The pressure that gives BiFeO3 (R3c) a chosen minimum direct gap

The target is a minimum direct gap of 1.890 eV for BiFeO3 (R3c), within 0.009 eV. The setting to vary is pressure. Each run uses r2SCAN in the unnamed plane-wave code. The settings at which a calculation may be performed are restricted to 0, 2.5, 5, 7.5 and 10 GPa.

Start at 0 GPa. The result is 1.962 eV. The first value was too high. It came from a setting at the end of the range. Every other setting lies on the same side. We try 2.5 GPa and get 1.926 eV. A linear estimate puts the target near 5.0 GPa. The nearest setting available is 5 GPa. There the result is 1.886 eV. The target is met within the tolerance. That ends the search after three runs.

The table below lists every run. The runs appear in the order in which they were made.

| pressure (GPa) | minimum direct gap (eV) |
|---|---|
| 0 | 1.962 |
| 2.5 | 1.926 |
| 5 | 1.886 |